# Uniaxial stress of MgSc (CsCl type) as a function of strain along [110] under uniaxial stress

Goal: find the strain along [110] under uniaxial stress at which MgSc (CsCl type) has a uniaxial stress of -1.60 GPa, within 0.20 GPa. We use PET-MAD-S 1.6 calculations in UPET. The data set covers -2, -1, +1 and +2 % and no other settings.

We start at +1 %. This gives 0.81 GPa. The current value is too high. The next setting is -1 %, because more stretching needs more tensile stress. The result is -0.77 GPa. Drawing a straight line through the last two results puts the target near -2.1 %. The closest setting we can use is -2 %. The result is -1.50 GPa. The run at -2 % gives -1.50 GPa and meets the target of -1.60 GPa. It took three runs in all.